The aim is to identify, among 9 crystals of space group I4/mmm, a crystal with a formation energy within 0.100 eV/atom of −2.389 eV/atom. The formation energy is obtained with MS1 in VASP 6.6.1 for a single candidate at a time. For each of the candidates, the mean nearest-neighbour distance is already known from previous calculations and is shown below.

| candidate | mean nearest-neighbour distance (Å) |
|---|---|
| Ba3In2O6 | 2.262 |
| VCo2Si2 | 2.296 |
| Ba3Tl2O6 | 2.309 |
| Ba3Ga2O6 | 2.163 |
| Ba4ZrHfTi2O12 | 2.184 |
| ZrPb2O4 | 2.167 |
| ZrCo2Si2 | 2.354 |
| Ca2ZrO4 | 2.106 |
| Ba2ZrO4 | 2.257 |

Within crystals of space group I4/mmm, earlier calculations show that a higher formation energy mostly accompanies a larger mean nearest-neighbour distance. Candidates are chosen with this in mind.

Starting with VCo2Si2, one obtains a formation energy of −0.258 eV/atom. Since the value is too high, Ba3Ga2O6 is calculated next, its mean nearest-neighbour distance (2.163 Å) being smaller. The result is −2.419 eV/atom. This crystal is the one sought, and the search concludes after two runs.